Finding the biaxial strain in the (001) plane that gives InBP2 (P-4m2) a set volume per atom

The task: find the biaxial strain in the (001) plane that gives InBP2 (P-4m2) a volume per atom of 18.6 Å³, within 0.1 Å³. We calculate with LAK in VASP 6.6.1. We can run the calculation only at 0, +1, +2 and +3 %.

We start at +2 %. The result is 18.9 Å³.
Our current result is too high. Because stretching a crystal usually gives it more volume, we choose 0 % next. That run gives 18.4 Å³.
A straight line through the last two runs reaches the target at about +0.8 %. The nearest available setting is +1 %. It gives 18.6 Å³.
We are within the tolerance now, and the search stops after three runs.